# A scan over the strain along [0001] under uniaxial stress to reach a wanted mean nearest-neighbour distance for AlInAs2 (R3m)

The question here is at which strain along [0001] under uniaxial stress the mean nearest-neighbour distance of AlInAs2 (R3m) reaches 2.4668 Å, within 0.0009 Å. We answer it with LDA calculations in SIESTA 5.4.2. Runs can be done at -3, -2, -1 and 0 %, but not at any setting in between or beyond.

The first run, at 0 %, gives 2.4845 Å. Physics helps here: stretching a crystal usually moves its atoms apart. As the current value is too high, we move to -1 %. The result is 2.4780 Å. Drawing a straight line through the last two points puts the target near -2.7 %, so we run at -3 %, the closest setting available, and get 2.4662 Å. That meets the target of 2.4668 Å. The search is complete after three runs.